### How the strain along [001] under uniaxial stress is chosen to give GaInO3 (Cm) a wanted band gap

Here it is shown how the strain along [001] under uniaxial stress can be found at which the band gap of GaInO3 (Cm) equals 1.132 eV to within 0.004 eV. Each run is a calculation with LDA in VASP 6.6.1. A different method, PBEsol, had been used to relax the crystal structures before these calculations were made. It should be kept in mind that runs are possible at 0, +1, +2 and +3 % and at no other settings.

The search is started at 0 %, where 1.217 eV is obtained. The first run was made at an end of the range, and the value obtained was too high. Only the settings on one side therefore remain, so +2 % is tried next. It gives 1.158 eV. From the last two runs, a straight line gives about +2.9 % for the target. The closest available setting, +3 %, is chosen, and 1.134 eV is found. The result is close enough to the target, 1.132 eV, and no further runs are needed. In total, three runs were made.